The aim is to find the biaxial strain in the (110) plane at which Zr2NbO6 (I4/mmm) has a mean nearest-neighbour distance of 2.201 Å (within 0.003 Å), using PBEsol calculations carried out with VASP. Runs are restricted to 0, +1.2, +2.4 and +3.6 %.

Starting at 0 %, the calculation yields 2.168 Å. It is known that stretching a crystal usually moves its atoms apart. With the current value too low, +2.4 % is chosen next and yields 2.195 Å. Since the previous step helped but fell short, +3.6 % is tried next and gives 2.209 Å. The settings +2.4 % and +3.6 % are neighbours among those available, and the target of 2.201 Å lies between their results. Neither result is within the tolerance, however. The closer of the two is +2.4 %, with 2.195 Å, and a straight line between the two results reaches 2.201 Å at about +2.9 %.